I search for the biaxial strain in the (100) plane that gives HfTi2NiSi4 (Pm) a volume per atom of 15.63 Å³ (tolerance 0.02 Å³), calculating with PET-OMat-S in UPET 0.3.1. Runs are possible at -0.75, 0, +0.75 and +1.5 % only, so I have to work with those points.

I start at +0.75 %, which gives 15.50 Å³.

The last result is too low, and stretching a crystal usually gives it more volume. I therefore chose +1.5 % as the next setting. Result: 15.63 Å³. Close enough to 15.63 Å³. I stop the search after two runs.